This page records a search among 11 indium-doped crystals for a change in volume per atom of 4.54 %, with a tolerance of 0.06 %. Each candidate is calculated in turn with r2SCAN in VASP. From previous calculations, the distance to the site's neighbours of each candidate is as follows.

```
candidate,crystal structure,defect,mean distance to neighbours (Å)
Ti3Sb,Pm-3n,"In-doped, cell of 32 atoms",2.9438
Si3Sn3N8,P-6,"In-doped, cell of 28 atoms",2.0821
PdS,P4_2/m,"In-doped, cell of 32 atoms",2.5814
Ru4Si3Ge,R3,"In-doped, cell of 32 atoms",2.7970
CdAs2,I4_122,"In-doped, cell of 24 atoms",2.7799
Cd4TeSe3,P3m1,"In-doped, cell of 32 atoms",2.7859
CdHgTeSe,P3m1,"In-doped, cell of 36 atoms",2.7590
Cd2HgTe3,Pm,"In-doped, cell of 24 atoms",2.8714
Sc3AlN4,I4/mmm,"In-doped, cell of 32 atoms",2.3170
MgCdHgS3,P3m1,"In-doped, cell of 24 atoms",2.5037
TiMoCN,P3m1,"In-doped, cell of 36 atoms",2.3241
```

Earlier results for indium-doped crystals show that those with a larger distance to the site's neighbours mostly have a smaller change in volume per atom, which guides the choice. We start with In-doped TiMoCN, which gives 2.10 %. The result is too low. Choosing a smaller distance to the site's neighbours, we take In-doped Si3Sn3N8, whose distance to the site's neighbours is 2.0821 Å, and get 4.55 %. The result meets the target of 4.54 %, so this is the crystal we wanted.